For Cs2AgBiCl6 (Fm-3m), which biaxial strain in the (001) plane brings the minimum direct gap to 5.01 eV, give or take 0.01 eV? We find out by running DSH in VASP. For the structures, we relied on a prior relaxation with HSE06. Calculations can be done at -2.25, -1.5, -0.75 and 0 % and at no other settings.

We start at 0 % and get 5.03 eV. We started at the edge of the range and landed too high. From here the search can only go one way, so we try −0.75 %. This gives 5.01 eV. This lands close enough to 5.01 eV, and we stop.